Finding the strain along [100] under uniaxial stress for a target mean nearest-neighbour distance in WMoO6 (P4mm)

For WMoO6 (P4mm), the strain along [100] under uniaxial stress is varied until the mean nearest-neighbour distance reaches 1.8145 Å, within 0.0007 Å. Each value comes from PBEsol in VASP. Runs are only possible at the settings -1.5, 0, +1.5 and +3 %.

Starting at 0 %, the result is 1.8165 Å.

The value so far is too high. Since stretching a crystal usually moves its atoms apart, the next setting is -1.5 %, which gives 1.8129 Å.

Between -1.5 % and 0 % there is no further setting, and the target 1.8145 Å lies between their results. Neither is within the tolerance. The closest result is 1.8129 Å, from -1.5 %. Interpolating linearly, the target would be met at about -0.8 %.